The task is to find the share of Bi replaced by Sb at which the electron affinity of Bi2TeSe2 (single layer) reaches 4.905 eV, within 0.007 eV. WC calculations in SIESTA provide the answer. These calculations use structures previously relaxed with PBE. The available runs cover 0, 25, 50, 75 and 100 % and no settings in between.

A first calculation at 50 % returns 4.976 eV. The value exceeds the target. A single run gives no direction, so we try 0 % next and get 5.033 eV. The change goes the wrong way. The next run, at 75 % on the other side, gives 4.952 eV.

The last step goes the right way but not far enough, so the next run moves on to 100 %. It gives 4.901 eV. That meets the target of 4.905 eV within the tolerance, and the search stops. Exactly 4.905 eV falls at approximately 98.0 % when we interpolate between runs.